This section records a search for the biaxial strain in the (0001) plane at which the mean nearest-neighbour distance of AlGaIn2Sb4 (P3m1) equals 2.7524 Å to within 0.0020 Å. All runs used PBEsol in CP2K 2026.2. I can only run the calculation at the following settings: -2.4, -1.2, 0, +1.2 and +2.4 %.

At -1.2 %, the first run gives 2.7312 Å. The current value is too low. From physics, stretching a crystal usually moves its atoms apart. The next setting is therefore 0 %, and there the value is 2.7422 Å. A straight line through the two latest runs points to about +1.1 %. The nearest available setting is +1.2 %, where I obtained 2.7530 Å. That result lies close enough to the target of 2.7524 Å, and the search stops after three runs.